For Mg3Sb2 (P-3m1), find the biaxial strain in the (0001) plane at which the strain normal to the plane comes to −0.7 % within 0.2 %. Each run is a calculation with r2SCAN in GPAW 26.7.0. Results can be obtained for -3, -1.5, +1.5 and +3 %, and for no other settings.

At +3 %, the first run gives −1.5 %.

The value so far is too low. Since a crystal that is stretched in a plane usually gets thinner across it, the next setting is −1.5 %, which gives 0.8 %.

The straight line through the last two points meets the target near +1.4 %. Next, then, is +1.5 %, with −0.8 %.

The search therefore ends here, after three runs, with a result close enough to −0.7 %.